The goal is a band gap of 3.120 eV for GaAlN2 (P3m1), within 0.050 eV. We vary the biaxial strain in the (0001) plane and calculate each setting with r2SCAN+D4 in VASP 6.6.1. A relaxation with PBEsol provides the crystal structures for these calculations. Only -3, -1.5, 0, +1.5 and +3 % are available as settings for the runs.

At 0 %, the first calculation yields 3.383 eV.

Since the value is too high and one point gives no direction, we add a run at +1.5 %, which yields 3.228 eV.

Fitting a straight line to the last two runs puts the target near +2.5 %. We take +3 %, the closest setting, which yields 2.957 eV.

Our runs at +1.5 % and +3 % enclose 3.120 eV, but both miss it by more than the tolerance, and no setting lies between them. We therefore report +1.5 % as the closest, with 3.228 eV. A linear estimate places 3.120 eV at about +2.1 %.